Using VASP with PBE, the density was computed candidate by candidate to find which of 11 crystals that contain selenium comes to 5.017 g/cm³ within 0.080 g/cm³. Below, the candidates are listed together with their mean atomic mass, which is known beforehand.

| candidate | structure | mean atomic mass (u) |
|---|---|---|
| TlAg3Se2 | C2/m | 114 |
| SrSe | rock salt | 83 |
| Cd2Pb2Te2SeS | Pm | 126 |
| Mg4Se3S | R3m | 46 |
| InBiSb2Te4Se2 | Pm | 124 |
| TeSe8 | P1 | 84 |
| Sn4PbSe5 | I4/mmm | 108 |
| Zn5PbSe3S3 | P3m1 | 72 |
| Zn2CdTeSe2 | P3m1 | 88 |
| Ge2SeS | Pmmn | 64 |
| Zn4SnTe4Se | P4mm | 97 |

Since, for crystals that contain selenium, a higher mean atomic mass has mostly been found together with a higher density, this trend served as a guide for the choice.

Calculation starts with Cd2Pb2Te2SeS, which gives 6.373 g/cm³. Too high. A crystal with a lower mean atomic mass is chosen, Zn4SnTe4Se (97 u), and gives 5.588 g/cm³. From a straight line through the two most recent results, the target corresponds to a mean atomic mass of roughly 76 u. The nearest remaining candidate, Zn5PbSe3S3 (72 u), gives 4.987 g/cm³. This crystal is therefore the one sought, and the search ends here.